The question considered here is at which biaxial strain in the (100) plane the volume per atom of ScTaO4 (Cmmm) reaches 11.6 Å³, to within 0.1 Å³. It is answered by calculations with MACE-MPA-0 in MACE 0.3.16. The available settings are restricted to -3, -2, -1 and 0 %, and no intermediate values can be computed.

The search begins at 0 %, where the value obtained is 12.2 Å³. At this stage the result is too high. It is known that stretching a crystal usually gives it more volume, and the search therefore moves to -2 %, where the value is 11.8 Å³.

According to a straight line through the last two points, the target lies at about -3.0 %. Of the available settings, -3 % is nearest. It yields 11.6 Å³. This value lies within the tolerance, so no further runs are needed.